This search looked among 9 crystals that contain barium for one with a band gap of 1.824 eV, within 0.100 eV. Candidates were calculated one after another using WC in GPAW 26.7.0. Relaxed structures were taken from prior PBEsol calculations.

The table below gives the known mean atomic mass of each candidate.

\begin{tabular}{lrr}
\hline
candidate & structure & mean atomic mass (u) \\
\hline
Ba2CaWO6 & I4/m & 59.5 \\
Ba2TiPbO6 & P4/mmm & 62.6 \\
Ba2ZrPbO6 & P4/mmm & 66.9 \\
BaMgC2O6 & R-3m & 28.2 \\
Ba2N & R-3m & 96.2 \\
BaIn4 & I4/mmm & 119.3 \\
Ba2HfPbO6 & P4/mmm & 75.6 \\
Ba2PbO4 & I4/mmm & 78.0 \\
BaPd2As2 & P4/mmm & 100.0 \\
\hline
\end{tabular}

Candidates were chosen using a trend seen in earlier results for crystals that contain barium, where a higher mean atomic mass mostly came with a smaller band gap. BaPd2As2 was taken as the first candidate. Its band gap was 0.000 eV. To raise the value, a lower mean atomic mass was needed. Ba2TiPbO6, with a mean atomic mass of 62.6 u, came next and gave 0.183 eV. This was too low, so a crystal with a lower mean atomic mass came next: BaMgC2O6, with a mean atomic mass of 28.2 u. It gave 4.067 eV. Since the value was too high, Ba2CaWO6 was calculated next, as its mean atomic mass of 59.5 u was higher. The result was 2.913 eV. The search ended without a match. Based on the results obtained and the rule that guided the search, the wanted crystal was expected to have a mean atomic mass between 59.5 u and 62.6 u, but none of the untried candidates fell in that range. The closest result was that of Ba2CaWO6, at 2.913 eV.